To find which of 11 crystals of space group I4_1/amd reaches a formation energy of -2.4007 eV/atom within 0.1000 eV/atom, the candidates are calculated one after another with VASP at the PBEsol level. Earlier calculations provide the mean nearest-neighbour distance for every candidate, as summarised below.

| candidate | mean nearest-neighbour distance (Å) |
|---|---|
| ScSbO4 | 1.93 |
| Si2Ge | 2.37 |
| VW | 2.65 |
| NaAlS2 | 2.37 |
| ZrSiSe4 | 2.36 |
| ThSiO4 | 1.77 |
| ScAgO2 | 2.13 |
| YTaO4 | 1.92 |
| NaBiTe2 | 3.11 |
| TiTa | 2.81 |
| LiSbS2 | 2.69 |

Since earlier results for crystals of space group I4_1/amd show that those with a larger mean nearest-neighbour distance mostly have a higher formation energy, the mean nearest-neighbour distance of each candidate offered a guide to where its formation energy would lie.

1. The first calculation, for YTaO4, returns -3.2213 eV/atom.
2. The value lies below the target, which points to a candidate whose mean nearest-neighbour distance is larger. For ScAgO2, with 2.13 Å, the result is -2.1347 eV/atom.
3. A straight line through the last two results puts the target at a mean nearest-neighbour distance of about 2.08 Å. Of the remaining candidates, ScSbO4 comes nearest with 1.93 Å, and it gives -2.1658 eV/atom.

In this case the search was unsuccessful. Its guiding rule and the data gathered indicate that the wanted crystal would have a mean nearest-neighbour distance between 1.92 Å and 1.93 Å. Because no untested candidate lies within that interval, the search stopped at this point, with ScSbO4's value of -2.1658 eV/atom as the nearest result.